# Search among crystals of space group Cmc2_1 for a given bulk modulus

The question is which of 10 crystals of space group Cmc2_1 reaches a bulk modulus of 63 GPa, within 4 GPa. Each candidate is calculated in turn, with GFN1-xTB in tblite 0.8.0. Known values of mean nearest-neighbour distance from earlier calculations are given in the table for each candidate.

| candidate | mean nearest-neighbour distance (Å) |
|---|---|
| Al3AsP2 | 2.3879 |
| SiGe3Sn2 | 2.4905 |
| B3AsP2 | 1.9871 |
| Al2GaAs3 | 2.4277 |
| Si2Ge3Sn | 2.4696 |
| Al3As2P | 2.3832 |
| B3As2N | 1.7469 |
| Si5Sn | 2.4188 |
| In3As2P | 2.5964 |
| In3AsP2 | 2.5893 |

The choice uses a trend seen before in crystals of space group Cmc2_1. Crystals of this kind with a larger mean nearest-neighbour distance mostly have a lower bulk modulus.

First candidate: B3AsP2. Its bulk modulus comes out at 159 GPa. Too high. So the next candidate has a larger mean nearest-neighbour distance. This is SiGe3Sn2, at 2.4905 Å. Result: 71 GPa. A straight line through the last two results puts the target at a mean nearest-neighbour distance of about 2.5363 Å. Closest among those left is In3AsP2 (2.5893 Å), which gives 63 GPa. It matches 63 GPa within the tolerance. The search ends with this crystal.